### WMoSe3S (P2_1/m): pressure required for a target density

The pressure is sought at which WMoSe3S (P2_1/m) has a density of 7.778 g/cm³, within 0.010 g/cm³, using calculations with rev-vdW-DF2 in VASP. Runs could be performed at 0, 0.5, 1 and 1.5 GPa and at no other settings.

The first run, at 1.5 GPa, gives 7.852 g/cm³.

The value so far is too high. Since pressure raises the density, the next setting is 1 GPa, which gives 7.780 g/cm³.

This falls within the tolerance, which concludes the search.